We search 13 crystals of the Cu3Au type for a density of 17.767 g/cm³, within 0.500 g/cm³, calculating one candidate at a time with PBE in CP2K 2026.2.

The mean atomic mass of each candidate is already known and listed below.

| candidate | mean atomic mass (u) |
|---|---|
| ZrAl3 | 43 |
| Al3Ir | 68 |
| Ta3Ni | 150 |
| ZrHg3 | 173 |
| LuGa3 | 96 |
| CdPt3 | 174 |
| Pd3Pt | 129 |
| VPt3 | 159 |
| TiAl3 | 32 |
| HfAl3 | 65 |
| VZn3 | 62 |
| Pd3Ru | 105 |
| NiW3 | 153 |

For crystals of the Cu3Au type, previous calculations show a trend: the mean atomic mass and the density mostly rise together. A higher mean atomic mass therefore suggests a higher density.

1. We begin with HfAl3. Its density comes out as 6.315 g/cm³.
2. The result is below the target. We turn to ZrHg3, whose mean atomic mass is higher at 173 u, and obtain 13.017 g/cm³.
3. The last value is too low. A higher mean atomic mass points to CdPt3, at 174 u, which gives 17.499 g/cm³.

The search stops here, since this crystal meets the requirement. It took three runs.